Finding the biaxial strain in the (001) plane at which CoNi2Si6 (Immm) reaches a target volume per atom

At which biaxial strain in the (001) plane does the volume per atom of CoNi2Si6 (Immm) reach 13.307 Å³, within 0.008 Å³? Runs with SevenNet-0 in SevenNet answer this. The available settings are -0.75, 0, +0.75 and +1.5 %. No other setting can be run.

First, 0 %: the run gives 13.199 Å³. It is known that stretching a crystal usually gives it more volume. Because the current value is too low, the next run used +0.75 % and obtained 13.256 Å³.

A linear estimate puts the target at roughly +1.42 %, so the next run is at +1.5 %, the closest setting. It gives 13.311 Å³. Since the result is within the tolerance, the search ends.